Starting from 11 sheets that contain sulfur, candidates were calculated one by one with PBE in SIESTA to find one with an electron affinity of 5.7 eV, within 0.1 eV.

Before the search, the band gap of each candidate was already known from earlier calculations:

| candidate | band gap (eV) |
|---|---|
| ZrPtSn2S8 | 1.1 |
| ZrS2 | 1.1 |
| Cr3CoS4Br4 | 0.0 |
| Bi6Te6SeS2 | 1.0 |
| Mo2SeS3 | 1.6 |
| Zr3HfS8 | 1.2 |
| GaSBr | 1.5 |
| ZrSn3S8 | 0.7 |
| TiPtSe2S2 | 0.2 |
| As2S3 | 1.0 |
| PtSnSe2S2 | 0.8 |

The choice of the next candidate was guided by earlier results for sheets that contain sulfur: in these, a larger band gap was mostly found together with a smaller electron affinity.

Bi6Te6SeS2 was taken as the first candidate. Its electron affinity was 4.5 eV. The value fell short of the target, so the search moved to a smaller band gap, taking Cr3CoS4Br4 (0.0 eV). It gave 5.7 eV. The value was within the tolerance, so this crystal was taken as the result of the search.